# A search through crystals that contain cadmium for a given elastic constant C11

Which of 14 crystals that contain cadmium has an elastic constant C11 of 90 GPa, within 5 GPa? We calculate the elastic constant C11 for one candidate at a time. Each run uses PET-OMat-S in UPET 0.3.1. For each candidate, the volume per atom is already known from previous calculations. The table collects them.

```
candidate             volume per atom (Å³)
MnZnCd2O4 (P3m1)                      15.1
CdSn3S4 (Pm-3m)                       24.0
CdSnSb2 (P3m1)                        36.5
CdCoO2 (P4/mmm)                       12.0
CdNi6Hg2Pb3 (P-6m2)                   18.3
Zn2CdHgS4 (P-42m)                     23.2
LiCdN (half-Heusler)                  13.1
Mg4CdTeS4 (R3m)                       25.5
CaMgCdS3 (P-62m)                      23.1
CdRhGe3 (I4mm)                        19.2
Mn2CdSnO6 (P-3m1)                     12.5
Cd3SeS2 (P-3m1)                       21.8
Li2CdAg (F-43m)                       17.9
MgCdWGeO6 (R3)                        13.0
```

The choice is guided by earlier results for crystals that contain cadmium. In those, the volume per atom and the elastic constant C11 mostly move in opposite directions. A larger volume per atom therefore points to a lower elastic constant C11.

First comes LiCdN. The calculated elastic constant C11 is 194 GPa. The last result is too high. We therefore try Mg4CdTeS4, whose volume per atom of 25.5 Å³ is larger. This gives 69 GPa. A linear estimate from the last two results points to a volume per atom near 23.4 Å³. The closest remaining candidate is Zn2CdHgS4 (23.2 Å³). The result is 78 GPa. By a straight line through the last two results, we need a volume per atom of about 20.1 Å³. CdRhGe3 has 19.2 Å³, the nearest value left. Its result is 87 GPa. The value agrees with 90 GPa within the tolerance. So this crystal is the one we wanted.